Which of 10 lead-doped crystals has a substitution energy of 1.717 eV, within 0.100 eV? You calculate the substitution energy for one candidate at a time with PBEsol in the unnamed plane-wave code. Earlier calculations give the distance to the site's neighbours for every candidate. We collect these values in the following table.

<table>
<tr><th>candidate</th><th>crystal structure</th><th>defect</th><th>mean distance to neighbours (Å)</th></tr>
<tr><td>CuSn2Sb3</td><td>Cc</td><td>Pb-doped, cell of 36 atoms</td><td>2.926</td></tr>
<tr><td>Cu3PSe4</td><td>Pmn2_1</td><td>Pb-doped, cell of 32 atoms</td><td>2.921</td></tr>
<tr><td>Ti5Ga4</td><td>P6_3/mcm</td><td>Pb-doped, cell of 36 atoms</td><td>2.897</td></tr>
<tr><td>ZnSe</td><td>wurtzite</td><td>Pb-doped, cell of 36 atoms</td><td>2.849</td></tr>
<tr><td>ZnGa2O4</td><td>spinel</td><td>Pb-doped, cell of 28 atoms</td><td>2.255</td></tr>
<tr><td>CoSn2</td><td>I4/mcm</td><td>Pb-doped, cell of 24 atoms</td><td>3.152</td></tr>
<tr><td>BaCuSi2P3</td><td>P2_1/m</td><td>Pb-doped, cell of 28 atoms</td><td>2.629</td></tr>
<tr><td>GeO2</td><td>P4_2/mnm</td><td>Pb-doped, cell of 24 atoms</td><td>2.095</td></tr>
<tr><td>Pt2Bi3Sb</td><td>R-3</td><td>Pb-doped, cell of 24 atoms</td><td>2.865</td></tr>
<tr><td>Ag2SiTe3</td><td>Cmc2_1</td><td>Pb-doped, cell of 36 atoms</td><td>3.157</td></tr>
</table>

We pick candidates with a simple rule that holds for lead-doped crystals: a larger distance to the site's neighbours usually comes with a lower substitution energy.

The first candidate is Pb-doped ZnSe, and its substitution energy comes out as 1.527 eV. The value is too low. Next is Pb-doped BaCuSi2P3, whose distance to the site's neighbours of 2.629 Å is smaller, and the result is 1.782 eV. The value is close enough to 1.717 eV, so this crystal is the answer.